This memo records a search among 11 crystals of three elements for a Young's modulus of 209 GPa within 8 GPa, calculating one candidate at a time with SevenNet-0 in SevenNet. Mean nearest-neighbour distance for each candidate, from earlier calculations:

<table>
<tr><th>candidate</th><th>mean nearest-neighbour distance (Å)</th></tr>
<tr><td>MnCdTe2 (P3m1)</td><td>2.7736</td></tr>
<tr><td>HfAu7Pt (Imm2)</td><td>2.8131</td></tr>
<tr><td>AlBi3O6 (R3)</td><td>2.0779</td></tr>
<tr><td>ScAlN2 (R-3m)</td><td>2.1316</td></tr>
<tr><td>CdSnF4 (R-3m)</td><td>2.4057</td></tr>
<tr><td>TiCo3Cu4 (P3m1)</td><td>2.5011</td></tr>
<tr><td>In3TlAs4 (P3m1)</td><td>2.6802</td></tr>
<tr><td>HfGeO4 (Pc)</td><td>1.8845</td></tr>
<tr><td>Sn3PbS4 (Pm-3m)</td><td>2.9423</td></tr>
<tr><td>KMnS2 (C2/c)</td><td>2.4558</td></tr>
<tr><td>MgSb2O6 (P-42_1m)</td><td>1.9620</td></tr>
</table>

Within crystals of three elements, earlier results link a larger mean nearest-neighbour distance to a lower Young's modulus in most cases. The selection relies on this.

The search starts with In3TlAs4, which gives 39 GPa. To raise the value, a crystal with a smaller mean nearest-neighbour distance is taken: AlBi3O6, at 2.0779 Å. Its result is 45 GPa. The last value is too low. Moving to a smaller mean nearest-neighbour distance, the next candidate is HfGeO4, with 1.8845 Å. It gives 212 GPa. This crystal meets the target of 209 GPa within tolerance. The search ends after three runs.